Screening palladium-doped crystals for a target change in volume per atom

The aim is to find, among 10 palladium-doped crystals, a crystal whose change in volume per atom is 1.962 % to within 0.080 %. Candidates are calculated one after another using PBEsol in Quantum ESPRESSO. The distance to the site's neighbours of each candidate is known from earlier calculations and is listed below.

```
candidate  crystal structure                                                               defect  mean distance to neighbours (Å)
Pt2Si                 I4/mmm                                           Pd-doped, cell of 24 atoms                           2.6857
Pt3Rh                 P4/mmm  Pd-doped, +2.4% biaxial strain in the (001) plane, cell of 32 atoms                           2.7613
Pt                       fcc                                           Pd-doped, cell of 27 atoms                           2.7626
AlCoCu          half-Heusler                                           Pd-doped, cell of 24 atoms                           2.4684
Ti2GaCuO6                 R3                                           Pd-doped, cell of 40 atoms                           2.1798
MnAl2Ni3              P4/mmm                                           Pd-doped, cell of 24 atoms                           2.5633
TaCo2Ru               P4/mmm                                           Pd-doped, cell of 32 atoms                           2.6274
Fe7Co                  Im-3m                                           Pd-doped, cell of 32 atoms                           2.5082
NiPtSi          half-Heusler                                           Pd-doped, cell of 24 atoms                           2.3775
Ni                       fcc                                           Pd-doped, cell of 27 atoms                           2.5006
```

Earlier results for palladium-doped crystals show that those with a larger distance to the site's neighbours mostly have a smaller change in volume per atom. This relation guides the choice of the next candidate.

The first result, for Pd-doped MnAl2Ni3, is 1.751 %.

The value lies below the target. Moving to a smaller distance to the site's neighbours, the next choice is Pd-doped Fe7Co (distance to the site's neighbours: 2.5082 Å), with the result 1.960 %.

This crystal therefore meets the requirement, and the search concludes after two runs.